Among 13 crystals that contain cadmium, a crystal with an elastic constant C33 of 86.7 GPa (tolerance 6.0 GPa) is sought. Candidates are calculated one after the other with PBEsol using the unnamed code. In the following table, the volume per atom known from earlier calculations is shown for each candidate.

| candidate | volume per atom (Å³) |
|---|---|
| CdSn4Se5 (I4/m) | 25.623 |
| Mg2Cd3Se5 (I-4m2) | 27.306 |
| Y2CdSiO6 (R-3) | 11.557 |
| Ga2CdTe4 (I-4) | 31.380 |
| Cd2SiGeN4 (I-4) | 12.317 |
| Cd6SeS5 (P-4m2) | 25.241 |
| Mg2Cd3Te5 (I-4m2) | 33.836 |
| Cd5Te4Se (I4/mmm) | 26.111 |
| LiAlCd2Se4 (I-42m) | 25.420 |
| Cd6SeS5 (P-62m) | 20.429 |
| ZnCd3Te4 (P3m1) | 32.584 |
| Al2CdTe4 (P-42m) | 31.648 |
| Mg2Zn2CdTe5 (I-4m2) | 31.266 |

Among crystals that contain cadmium, those with a larger volume per atom have mostly been found to have a lower elastic constant C33. The choice is guided accordingly.

The search is begun with CdSn4Se5, for which 131.4 GPa is obtained.

Since the result is too high, a larger volume per atom is required. The candidate Mg2Zn2CdTe5 (31.266 Å³) gives 57.1 GPa.

By a straight line through the last two points, the target lies near a volume per atom of 29.018 Å³. Mg2Cd3Se5, with 27.306 Å³, comes closest and gives 59.4 GPa.

Too low a value calls for a smaller volume per atom, and Cd5Te4Se, with 26.111 Å³, is calculated next, yielding 97.0 GPa.

On the basis of the results obtained and the rule by which the search was guided, the wanted crystal is expected to have a volume per atom between 26.111 Å³ and 27.306 Å³. No untried candidate falls within this range, and the search is therefore closed without a match. The closest result, 97.0 GPa, was obtained for Cd5Te4Se.